Finding the biaxial strain in the (0001) plane at which Fe3Co10Pt (P3m1) reaches a target net spin moment per atom

Which biaxial strain in the (0001) plane gives Fe3Co10Pt (P3m1) a net spin moment per atom of 1.644 μB, allowing 0.005 μB? The answer comes from calculations with PBEsol, run in the unnamed code. Runs can only be done at -2, -1, 0, +1 and +2 %. Nothing in between is available.

We start at 0 % and obtain 1.660 μB. The first value lies above the target. Which way to move is not yet known, so a second run follows at -1 %, with 1.635 μB. The search ends without a setting inside the tolerance. 1.644 μB falls between the results for -1 % and 0 %. Closest: -1 %, with 1.635 μB. Interpolating linearly between the two gives roughly -0.6 %.